**Screening crystals that contain oxygen for a given maximum zone-centre phonon frequency without LO shift**

Candidates: 11 crystals that contain oxygen. Wanted: a maximum zone-centre phonon frequency without LO shift of 782 cm⁻¹, allowing 10 cm⁻¹. Each is calculated in turn with SevenNet-0+D3(BJ) in SevenNet. Previously calculated mean nearest-neighbour distance per candidate:

```
candidate  structure  mean nearest-neighbour distance (Å)
ZrO2        I4_1/amd                                2.090
NbInO4          P2/c                                1.974
LiAsO2          P3m1                                1.912
Mg2SiSnO6         R3                                1.889
YAlO3           Imma                                1.964
LuScSi2O7         C2                                1.728
V4Cu2O11        C2/m                                1.772
KLaO2           R-3m                                2.553
GaInBi2O6      P-6m2                                2.107
ZrSnPb2O6         Cm                                2.122
WSiGe2O8        C2/m                                1.856
```

Past results for crystals that contain oxygen: where the mean nearest-neighbour distance is larger, the maximum zone-centre phonon frequency without LO shift is mostly lower. Choosing candidates on that basis.

Started with V4Cu2O11. Its maximum zone-centre phonon frequency without LO shift comes out at 952 cm⁻¹.

Result above target. Next candidate NbInO4, whose mean nearest-neighbour distance of 1.974 Å is larger. It gives 775 cm⁻¹.

Match found: this is the crystal that was looked for. Search closed.